**The density of crystals of three elements and the search for a target value**

Which of 13 crystals of three elements has a density of 7.35 g/cm³, within 0.20 g/cm³? This is found by calculations with PET-OMAD-S in UPET, one candidate at a time.

The mean atomic mass of each candidate is available beforehand. It is shown here.

```
candidate  structure  mean atomic mass (u)
Ti3PtGe4          Pm                  78.7
GaB3As4        P-43m                  50.2
GeSnO4         P-4m2                  42.6
SrPb3Te4       Pm-3m                 152.5
ScAlN2          P3m1                  25.0
InTl5Bi6      I4/mmm                 199.2
Sr3Ti2O7      I4/mmm                  39.2
Y3AgIr2        P-3m1                 126.5
SiGeC           Ima2                  37.6
LuAl6Cu6        Immm                  55.2
Ti2NiMo3        P3m1                  73.7
TlBiCl4         Cmmm                  92.5
Si2SnC3         P3m1                  35.2
```

Earlier results are available for crystals of three elements. They show that those with a higher mean atomic mass mostly have a higher density, and the candidates are chosen accordingly.

A first calculation is made for Sr3Ti2O7. It gives 5.12 g/cm³.

Too low a value is found. Next comes TlBiCl4, whose mean atomic mass is higher, at 92.5 u. The result is 4.46 g/cm³.

Against the rule of thumb, TlBiCl4 led away from the target. Clearly, the mean atomic mass does not decide everything. Further candidates are tried. To bring the value up toward the target, we try SrPb3Te4, with a higher mean atomic mass of 152.5 u. The result is 7.40 g/cm³.

This is the crystal that was looked for, and the search ends.